The question is which of 11 crystals that contain tin has a mean nearest-neighbour distance of 3.093 Å, within 0.040 Å. I answer it by calculating the candidates one after another with PBEsol in VASP. The candidates are listed below with their known values of mean atomic mass.

```
candidate,structure,mean atomic mass (u)
NaSn2BiO6,R3,56.5
Cu3AuSn4,P-3m1,107.8
MnPtSn,half-Heusler,122.9
SnPb2Te2S,P-3m1,136.7
Si2GeSnSe8,Imm2,73.3
Sn3Sb2,P-3m1,119.9
KRuSn2O6,P4/mmm,47.4
Hg2SnF6,P-62m,70.4
V3Sn,Pm-3n,67.9
Cu2SiSnP4,I-4,49.7
Sc2Ni2SnTe,R3m,75.6
```

Among crystals that contain tin, earlier results show that a higher mean atomic mass mostly goes with a larger mean nearest-neighbour distance. I let this guide which candidate to try. The first candidate is MnPtSn, with a mean nearest-neighbour distance of 2.649 Å. The value is below the target. I therefore chose SnPb2Te2S, with its higher mean atomic mass of 136.7 u, and got 3.057 Å. With this result, I have found the crystal I was looking for, after two runs.